Searching crystals that contain strontium for a target maximum atomic spin moment

Below, 12 crystals that contain strontium are examined one at a time until one has a maximum atomic spin moment within 0.100 μB of 0.716 μB. Each maximum atomic spin moment is calculated with PBEsol in CP2K. The atomic positions and cell shapes were taken from a prior relaxation with r2SCAN. For each candidate, the density of states near the Fermi level from earlier calculations is as follows.

| candidate | structure | DOS within 0.2 eV of the Fermi level (states/eV per atom) |
|---|---|---|
| SrVO3 | cubic perovskite | 0.32 |
| Sr2RuSnO6 | P4/mmm | 0.48 |
| SrCrInO4 | I4mm | 0.20 |
| Sr2TaRuO6 | P4/mmm | 0.29 |
| SrMnInO4 | I4mm | 0.29 |
| SrNi2O3 | Cmmm | 0.64 |
| Sr2VO4 | I4/mmm | 0.32 |
| SrRuO3 | I4/mcm | 1.09 |
| Sr2HfRuO6 | I4/m | 0.28 |
| BaSrCo2O6 | P-6m2 | 0.44 |
| SrNiO2 | Cmcm | 0.55 |
| SrRuO3 | cubic perovskite | 0.49 |

Earlier results for crystals that contain strontium show that those with a higher density of states near the Fermi level mostly have a smaller maximum atomic spin moment. This guides the choice of the next candidate.

For the first candidate, Sr2VO4, the maximum atomic spin moment comes out as 0.856 μB. The value is too high, which points to a higher density of states near the Fermi level. The next choice, Sr2RuSnO6 at 0.48 states/eV per atom, yields 0.000 μB. Since the value falls short of the target, BaSrCo2O6 was taken next because of its lower density of states near the Fermi level of 0.44 states/eV per atom. The result is 0.804 μB. This crystal meets the target of 0.716 μB, and the search stops after three runs.